# Finding a target minimum direct gap among crystals of space group R3

Which of 12 crystals of space group R3 has a minimum direct gap of 4.871 eV, within 0.200 eV? The minimum direct gap is calculated with HSE06@PBE in GPAW 26.7.0, one candidate at a time. All structures were first relaxed with LDA. The calculations here used those structures. The table below gives the known mean atomic mass of each candidate.

```
candidate   mean atomic mass (u)
Li2TaSbO6                  41.26
Ag2SiTeO6                  46.74
Zr3Si3N8                   33.57
Si3Ge3N8                   29.59
Al2GaInS6                  43.09
AlGa2InS6                  47.36
Li7TaSe6                   50.24
Li7TaO6                    23.25
Li7TaS6                    30.13
MgZn4CdO6                  41.19
LiTaNbAgO6                 48.47
Al2GaInSe6                 71.23
```

The choice follows a trend seen in earlier results for crystals of space group R3. Those with a higher mean atomic mass mostly have a smaller minimum direct gap. We start with Li7TaO6. The calculated minimum direct gap is 6.763 eV. The value exceeds the target. A higher mean atomic mass is called for. MgZn4CdO6 has 41.19 u and gives 2.686 eV. From the last two results, a linear estimate gives a mean atomic mass of about 31.58 u. Among the remaining crystals, Li7TaS6 is nearest, at 30.13 u. The calculation gives 2.388 eV. The calculation for Li7TaS6 moved away from the target. So the rule based on the mean atomic mass does not always hold. The search proceeds. Since the result is too low, Si3Ge3N8 comes next. Its mean atomic mass of 29.59 u is lower. The calculation gives 4.822 eV. This is the crystal that was sought.